Biaxial strain in the (0001) plane as a means of adjusting the minimum direct gap of GeO2 (P3_121)

We searched for the biaxial strain in the (0001) plane at which the minimum direct gap of GeO2 (P3_121) equals 7.950 eV to within 0.008 eV. All runs used DD-RSH-CAM as implemented in the unnamed code. Structural relaxation was carried out earlier with a separate method, r2SCAN. Only the settings -3, -1.5, 0, +1.5 and +3 % can be computed.

We started at 0 % and obtained 8.007 eV. The result exceeded the target. A second run at -1.5 % was needed to see which way to move, and it gave 7.955 eV. This meets the tolerance. In total, the search required two runs.